**Finding the biaxial strain in the (001) plane that gives Al4Ga2As3P3 (Pm) a chosen density**

Using r2SCAN in VASP, we search for the biaxial strain in the (001) plane at which the density of Al4Ga2As3P3 (Pm) comes to 3.65 g/cm³, allowing a deviation of 0.01 g/cm³. Our calculations admit no settings other than -1.5, -1, -0.5 and 0 %.

The search opens with a run at −1.5 %. It yields 3.71 g/cm³. The value so far is too high. Since stretching a crystal usually lowers its density, the next run moves to −0.5 %, which gives 3.65 g/cm³. The value falls within the tolerance, which concludes the search.